# Setting the density of Pd (fcc) through the share of Pd replaced by Cu

Search over share of Pd replaced by Cu for Pd (fcc), target density 9.6 g/cm³ within 0.1 g/cm³, using PBE in Quantum ESPRESSO 7.5. Only 0, 25, 50, 75 and 100 % are available as settings.

First run at 50 %: 10.3 g/cm³. Too high. A second run at 100 % shows which way to go. It gives 8.9 g/cm³. A straight line through the last two results points to about 75 %. 75 % is the nearest setting and gives 9.6 g/cm³. This meets the target: 75 %, with 9.6 g/cm³, after three runs.

The table lists each run in sequence.

| share replaced (%) | density (g/cm³) |
|---|---|
| 50 | 10.3 |
| 100 | 8.9 |
| 75 | 9.6 |